Selecting from crystals that contain yttrium by mean nearest-neighbour distance

One candidate at a time, the mean nearest-neighbour distance is calculated with r2SCAN in VASP 6.6.1 until one of 11 crystals that contain yttrium gives 2.6700 Å within 0.0300 Å.

Candidates with their known mean atomic mass:

```
candidate     structure  mean atomic mass (u)
YIn3N4           P2_1/m                 61.17
KYZr2O6          P4/mmm                 40.64
YMg2SbC          P4/mmm                 54.26
LiYTi2O6         Pmn2_1                 28.76
YAl2InAs4        P4/mmm                 69.67
YCuAs2           P4/nmm                 75.57
YCu           CsCl type                 76.23
Y2PN             P4/mmm                 55.70
Y2Sc2AlInAs6       P2/m                 71.59
LaY2Cd3           P-3m1                108.99
Y4P2Se3           P-6m2                 72.72
```

The choice of candidate relies on earlier results for crystals that contain yttrium, in which a higher mean atomic mass mostly came with a larger mean nearest-neighbour distance.

For YIn3N4, calculated first, the result is 2.3233 Å.

A higher mean atomic mass should raise the result. Candidate YCuAs2 (75.57 u) gives 2.6698 Å.

The target was 2.6700 Å, and this crystal meets it. Search stopped after two runs.